The task is to find, among 9 crystals that contain tantalum, a crystal whose Young's modulus is 152 GPa, to within 10 GPa. Each candidate is calculated in turn with PET-OMat-S in UPET.

For each candidate, the formation energy is known from earlier calculations:

| candidate | formation energy (eV/atom) |
|---|---|
| HfTiTaAl9 (Fmm2) | -0.3599 |
| Ta4NbC4 (I4/m) | -0.6710 |
| TaCr2WN2 (P4mm) | -0.4736 |
| Ta3NbCo8 (R3m) | -0.2079 |
| TaNbP2 (Pc) | -0.9561 |
| Ta2AlCu (Pmmm) | -0.0652 |
| TaPd3 (Cu3Au type) | -0.3261 |
| ZrTa4N5 (P-6m2) | -1.2548 |
| Ta5CrC3N3 (Imm2) | -0.6107 |

Among crystals that contain tantalum, earlier results show a general pattern: where the formation energy is higher, the Young's modulus is mostly lower. This helps guide the search. The search starts with Ta4NbC4, which gives 406 GPa. This is above the target. A higher formation energy should help. Ta2AlCu has a formation energy of -0.0652 eV/atom, and its result is 148 GPa. This crystal therefore meets the target, and the search stops after two runs.